### Li2O (Pnma): finding the share of O replaced by P that gives a chosen distance to the site's neighbours

I looked for the share of O replaced by P at which Li2O (Pnma) has a distance to the site's neighbours of 2.6108 Å, allowing 0.0300 Å either way, and used r2SCAN in the unnamed plane-wave code for every run. The settings are limited to 0, 6.25, 12.5 and 25 %, so any run has to use one of them.

The first run, at 6.25 %, gave 2.3369 Å.

The value is too low, and one run alone does not show the direction. A second run at 12.5 % gave 2.4581 Å.

Drawing a straight line through the last two results, I expected the target near 20.4 %. The closest setting I could use was 25 %, which gave 2.5901 Å.

Since this lies within the tolerance, no further runs were needed. The search took three runs in total.